# Search among crystals of space group P-6m2 for a specified mean nearest-neighbour distance

The aim was to find which of 11 crystals of space group P-6m2 has a mean nearest-neighbour distance of 2.0720 Å to within 0.0200 Å. Candidates were calculated one after another with Quantum ESPRESSO at the PBEsol level. Values of the mean atomic mass, available for all candidates beforehand, are collected below.

```
candidate  mean atomic mass (u)
LaIr3SiGe                 136.0
W4MoN5                     90.1
VGeH                       41.5
Y2AlGaO6                   37.1
IrRu5                     116.3
BaSrMn2O6                  43.1
Cu4TeSeS2                  65.6
Zn2PF                      45.2
Nb5CN4                     53.3
Ru2CO                      57.5
InBC                       45.9
```

Candidates were selected with the help of earlier results for crystals of space group P-6m2, which show that a higher mean atomic mass mostly coincides with a larger mean nearest-neighbour distance.

The first candidate was Zn2PF, for which a mean nearest-neighbour distance of 2.3276 Å was obtained. The result lay above the target. Accordingly, a candidate with a lower mean atomic mass was selected, namely Y2AlGaO6 (37.1 u), which gave 1.9599 Å. According to a linear estimate, the target corresponded to a mean atomic mass of about 39.6 u. The next candidate was VGeH (41.5 u), which gave 2.0733 Å. Since this result lies within the tolerance, the search was concluded with this crystal.